### Matching a required change in volume per atom of Si3GeSnC3 (P3m1) through the pressure

The aim of this part was to find the pressure at which the change in volume per atom of Si3GeSnC3 (P3m1) reached -5.616 %, within 0.200 %. To answer this, calculations were run with r2SCAN+rVV10 in VASP. Because runs were possible at 1.5, 3, 4.5 and 6 GPa only, the search was restricted to this set of settings.

A first run was made at 1.5 GPa. It gave -1.557 %. Since the first run had been at the end of the available settings and its value was too high, the remaining candidates all lay on one side. Running 3 GPa next gave -3.064 %. A linear estimate based on the last two runs gave about 5.5 GPa. The run at the nearest available setting, 6 GPa, gave -5.584 %. The result was within the tolerance, and the search ended here after three runs.